### Search over strain along [0001] under uniaxial stress for a target mean nearest-neighbour distance in Al2AsP (R3m)

For Al2AsP (R3m), runs with PBE in GPAW 26.7.0 search for the strain along [0001] under uniaxial stress that brings the mean nearest-neighbour distance to 2.4031 Å, within 0.0020 Å. Sampling is restricted to -3, -1.5, 0, +1.5 and +3 %, with nothing in between.

The search begins at 0 %, with a result of 2.4122 Å. So far the result is too high. Because stretching a crystal usually moves its atoms apart, the search turns to −1.5 %. The run there gives 2.4017 Å. This falls within the tolerance, so the search for 2.4031 Å ends with two runs.